### Searching among crystals of three elements for a chosen shear modulus

Which of these 11 crystals of three elements has a shear modulus of 74.8 GPa, within 2.0 GPa? To find out, we calculate the shear modulus candidate by candidate, with SevenNet-0 in SevenNet. The table below summarizes the volume per atom of each candidate, taken from earlier calculations.

```
candidate  structure  volume per atom (Å³)
Al3InO6         C2/m                  11.1
NiCu2Ag           Cm                  13.1
NbMnFe4       P6_3mc                  12.4
Ti5SnAs6        C2/m                  18.3
Sn4AsP3        Pm-3m                  22.4
ThVB4           Cmmm                  10.9
Mg4Ta2Se9      P-3c1                  23.5
Al4Ni3Cu      P4/mmm                  12.4
Fe4Ni5Pt        P2/m                  11.7
Al3SbAs2        P3m1                  25.5
Ta2SO4          C2/m                  21.3
```

For crystals of three elements, earlier results suggest a simple trend: the volume per atom and the shear modulus tend to move in opposite directions, so a larger volume per atom mostly means a lower shear modulus. We let this trend guide the search.

1. Our starting candidate is Fe4Ni5Pt. Its shear modulus turns out to be 49.8 GPa.
2. The result is below the target. We therefore choose a candidate with a smaller volume per atom, namely ThVB4 at 10.9 Å³, and obtain 81.6 GPa.
3. This is too high, so we turn to a crystal with a larger volume per atom: Al3InO6, whose volume per atom is 11.1 Å³. It gives 74.1 GPa.

That matches the target of 74.8 GPa, so this is the crystal we wanted, and the search is complete after three runs.